Calculations with PBE+D3(BJ), performed in VASP 6.6.1, are used to determine the biaxial strain in the (001) plane at which BiBrO (P4/nmm) attains a mean nearest-neighbour distance of 2.637 Å, to within 0.001 Å. The set of settings at which calculations were possible is limited to 0, +0.8, +1.6 and +2.4 %.

The starting point is 0 %, for which the calculation returns 2.620 Å. The value obtained so far is too low. Since stretching a crystal usually moves its atoms apart, the next run uses +1.6 %, which gives 2.637 Å. The target is thus reached within the tolerance, and the search ends here.